For GaAs (zinc blende), we vary the share of As replaced by Sb until the mean nearest-neighbour distance matches 2.6096 Å to within 0.0100 Å, calculated with PBE in CP2K. The accessible settings are restricted to 0, 25, 50, 75 and 100 %.

The search begins at 50 %, with a result of 2.5740 Å. This is too low, and one run does not show which direction raises it. A second run at 25 % gives 2.5397 Å. The last two results, joined by a straight line, meet the target at roughly 76 %. At 75 %, the nearest setting, the calculation yields 2.6142 Å. No further adjustment is required, as this result meets the tolerance.